### The lattice parameter a of Ga5AsP4 (I-4) as a function of share of P replaced by Sb

For Ga5AsP4 (I-4), the task is to locate the share of P replaced by Sb that gives a lattice parameter a of 9.6820 Å, with a tolerance of 0.0400 Å. The runs are done with PBE in VASP. We cannot choose the setting freely, because runs are possible only at 0, 25, 50, 75 and 100 %.

The first run, at 25 %, gives 8.9870 Å. Too low, then. To learn which way to go, a second run is made at 0 %, and it gives 8.7758 Å. Since the last step took us the wrong way, we go to the other side, to 75 %, and obtain 9.4348 Å. The last step went the right way but not far enough, so the next run is at 100 %, further on. It gives 9.6743 Å. The result therefore meets the target of 9.6820 Å within the tolerance, and we end the search.